The objective was a Fermi velocity of 5.284 ×10⁵ m/s (tolerance 0.020 ×10⁵ m/s) for WMoC2 (Pmm2), adjusted through the strain along [010] under uniaxial stress. Runs were done in Quantum ESPRESSO with PBEsol. Runs were restricted to -1.6, -0.8, 0, +0.8 and +1.6 %.

Run one was done at 0 % and gave 5.044 ×10⁵ m/s.

Too low. A further run at -1.6 % was made to establish the direction and returned 5.294 ×10⁵ m/s.

That value lay within the tolerance, and the search was closed.